**Adjusting biaxial strain in the (001) plane to reach a target minimum optical phonon frequency in SiC (zinc blende)**

The task is to find the biaxial strain in the (001) plane that brings the minimum optical phonon frequency of SiC (zinc blende) to 806 cm⁻¹ within 2 cm⁻¹. To this end, calculations were performed with PBEsol in VASP. The available settings are limited to -2, -1, +1 and +2 %, and calculations at intermediate values are not possible.

The initial run was made at -1 % and produced 797 cm⁻¹. The value falls short of the target, but from one run it cannot be told which way to go. A second calculation at +1 % was carried out for this reason and yielded 773 cm⁻¹.

A linear estimate from the last two results places the target at about -1.8 %. The run was made at -2 %, the closest setting available, and yielded 806 cm⁻¹. The tolerance is met, and the search is accordingly closed.